Looking among crystals with the fluorite structure that contain chlorine for one with a given band gap

The question is which of 8 crystals with the fluorite structure that contain chlorine has a band gap of 3.859 eV, within 0.200 eV. The band gap is calculated for one candidate at a time with r2SCAN in VASP. From earlier calculations, the volume per atom of each candidate is already known:

```
candidate,volume per atom (Å³)
CaCl2,25.116
ZrCl2,21.118
SrCl2,28.501
VCl2,20.117
BaCl2,33.407
TiCl2,20.530
PbCl2,28.601
HfCl2,19.919
```

In earlier results for crystals with the fluorite structure that contain chlorine, those with a larger volume per atom have mostly had a larger band gap as well, and this guides the choice here. First up is BaCl2, with a result of 6.030 eV. As the result lies above the target, the search continues with PbCl2, where the volume per atom is smaller at 28.601 Å³, and obtains 3.839 eV. This is the crystal we were looking for, so the search stops here.